Which of 10 crystals that contain boron has a mean nearest-neighbour distance of 2.34 Å, within a tolerance of 0.03 Å? To answer this, the mean nearest-neighbour distance is computed for each candidate in turn with PET-MAD-S 1.6 in UPET. The mean atomic mass of each candidate is already known and is listed in the following table.

| candidate | structure | mean atomic mass (u) |
|---|---|---|
| WMoSiB | P3m1 | 80 |
| AlB2N3 | Cm | 15 |
| Al3SiB5 | Amm2 | 18 |
| LuOs3B2 | P6/mmm | 128 |
| Sc3Al3Ga5BN12 | P31m | 31 |
| Ga2W2BC | Amm2 | 88 |
| LiBF4 | P-43m | 16 |
| LuB4 | P4/mbm | 44 |
| B4SbAs3 | Cm | 49 |
| Al3GaB2N6 | P3m1 | 21 |

Earlier results for crystals that contain boron show that those with a higher mean atomic mass mostly have a larger mean nearest-neighbour distance, and this tendency guides the choice of candidates.

1. The first calculation concerns Al3SiB5 and yields a mean nearest-neighbour distance of 1.95 Å.
2. The value lies below the target. The next candidate is therefore WMoSiB, with a higher mean atomic mass of 80 u, and its calculation yields 2.33 Å.

With this value the search is complete, as this crystal meets the requirement.